Tuning the minimum direct gap of Zn3P2 (P4_2/nmc) by varying the strain along [110] under uniaxial stress

Which strain along [110] under uniaxial stress brings the minimum direct gap of Zn3P2 (P4_2/nmc) to 0.21 eV within 0.01 eV? PBE runs in VASP 6.6.1 decide it. Runs are possible only at -3, -2, -1 and 0 %.

Start at 0 %, giving 0.31 eV. Value too high at the extreme setting of the first run. That leaves settings on one side only. Next: −2 %, giving 0.25 eV. A straight line through the last two runs reaches the target near −3.3 %. The nearest available setting is −3 %, which gives 0.21 eV. The target of 0.21 eV is met within tolerance, so the search stops here.